The target is a volume per atom of 13.7 Å³ with a tolerance of 0.6 Å³, among 12 crystals that contain tin. Calculations use PET-OMAD-S+D3(BJ) in UPET 0.3.1, one candidate at a time. The candidates and their known mean atomic masses:

\begin{tabular}{lrr}
\hline
candidate & structure & mean atomic mass (u) \\
\hline
BaSnO3 & cubic perovskite & 61 \\
TiSn3O8 & I-42m & 44 \\
SnSe2 & rutile & 92 \\
Ge3SnO8 & C2/m & 39 \\
SnS2 & rutile & 61 \\
SnSiO4 & P2 & 35 \\
GeSnBi4Se8 & Cm & 119 \\
Ge5SnN8 & Pm & 42 \\
Sr2TiSnO6 & P4/mmm & 44 \\
Mg2Sn3O8 & C2/m & 41 \\
Si7SnC8 & R3m & 26 \\
SnC3 & P-4m2 & 39 \\
\hline
\end{tabular}

The choice follows a trend from earlier results for crystals that contain tin: where the mean atomic mass is higher, the volume per atom is mostly larger as well.

The search starts with TiSn3O8, which yields 10.8 Å³.

The last result is below the target, so BaSnO3 follows, whose mean atomic mass of 61 u is higher. It yields 13.8 Å³.

BaSnO3 meets the target with 13.8 Å³, after two runs.